The minimum direct gap of crystals that contain nitrogen: locating a chosen value

Among 13 crystals that contain nitrogen, the aim is to find one with a minimum direct gap of 5.296 eV, within 0.200 eV, by calculating the minimum direct gap with mBJ in VASP for one candidate after another. All structures had first been relaxed with PBE.

Already known for each candidate is the mean atomic mass, given in the following table.

| candidate | structure | mean atomic mass (u) |
|---|---|---|
| Al3Ga3In2N8 | Pm | 39.49 |
| YAlN2 | P3m1 | 35.98 |
| NbN | I4_1md | 53.46 |
| Si4GeSnN8 | Pm | 29.70 |
| Sc2AlGa2N5 | I4mm | 32.64 |
| AlN | wurtzite | 20.49 |
| Lu2In3N5 | Immm | 76.44 |
| Mg4Zr2SiSnN8 | P1 | 33.66 |
| Lu2AlGa2N5 | I4mm | 58.64 |
| Sr4N2O | I4/mmm | 56.36 |
| BN | zinc blende | 12.41 |
| Sc2Al2InN5 | C2/m | 32.87 |
| YSc2AlN4 | R3m | 32.73 |

Since earlier results for crystals that contain nitrogen show a higher mean atomic mass mostly going with a smaller minimum direct gap, the candidates are chosen accordingly. The search starts with YSc2AlN4, which gives 2.225 eV. That is too low, so a crystal with a lower mean atomic mass comes next: BN, whose mean atomic mass is 12.41 u. It gives 10.259 eV. Linear estimation from the last two results suggests a mean atomic mass of about 24.96 u. Nearest among those left is AlN, with 20.49 u, which gives 5.209 eV. The crystal thus meets the target within the tolerance, and the search ended.